### The biaxial strain in the (001) plane at which SiGe2SnO8 (P2/m) reaches the density I was after

At which biaxial strain in the (001) plane does the density of SiGe2SnO8 (P2/m) come to 5.76 g/cm³, within 0.01 g/cm³? I tried to answer this with MACE-MPA-0 calculations in MACE 0.3.16. I could only run the calculations at -1, -0.5, 0, +0.5 and +1 %, so the answer has to come from those settings.

At -0.5 %, the result is 5.85 g/cm³. So far the value was too high. It is well established that stretching a crystal usually lowers its density, so the next setting to try was 0 %, and it gave 5.82 g/cm³. By a straight line through the last two points, the target should lie around +1.00 %. At +1 %, the nearest setting, the result is 5.76 g/cm³. This falls within the tolerance, and I stopped there.